Calculations with LDA in GPAW are used, one candidate at a time, to find which of 13 crystals of three elements has a band gap of 3.015 eV to within 0.100 eV. The crystal structures had been relaxed beforehand with PBE. Already known for all candidates, the mean atomic mass is collected in the table below.

| candidate | structure | mean atomic mass (u) |
|---|---|---|
| AlInP2 | P-4m2 | 50.9 |
| WMoO6 | Cmm2 | 47.0 |
| ZrVZn | Imma | 69.2 |
| Lu3ZrS4 | Pm-3m | 93.0 |
| KMgAs | P4/nmm | 46.1 |
| GaI3O9 | P6_3 | 45.7 |
| Lu3Ga5Ni | P-62m | 103.6 |
| AlI3O9 | P6_3 | 42.4 |
| GaAuSe2 | P3m1 | 106.2 |
| Pb5Te4Se | C2/m | 162.5 |
| VSiC2 | P6_3mc | 25.8 |
| Au6SnSb | Pmm2 | 177.8 |
| Hf5GeN8 | I-4 | 76.9 |

Among crystals of three elements, a higher mean atomic mass has mostly gone with a smaller band gap in earlier results, and the choice of candidates follows this.

For Lu3ZrS4, the first candidate, the band gap comes out as 0.000 eV.

Too low a result points to a lower mean atomic mass, and AlI3O9, at 42.4 u, is calculated next, yielding 3.011 eV.

AlI3O9 meets the target with 3.011 eV, after two runs.